# Finding the share of Ga replaced by Al that gives Ga2BP3 (Pm) a target formation energy

At what share of Ga replaced by Al does the formation energy of Ga2BP3 (Pm) come to -0.3496 eV/atom, within 0.0060 eV/atom? To find out, we ran PBE calculations in VASP 6.6.1 at several settings. Runs are only possible at the following settings: 0, 25, 50, 75 and 100 %.

A first run at 75 % comes out at -0.3160 eV/atom. This is too high, and a single run does not tell us which way to go, so a second run is made at 50 %. It gives -0.2876 eV/atom. That moved away from the target, so we turn around and try 100 %, which yields -0.3493 eV/atom. This meets the tolerance, and the search is finished.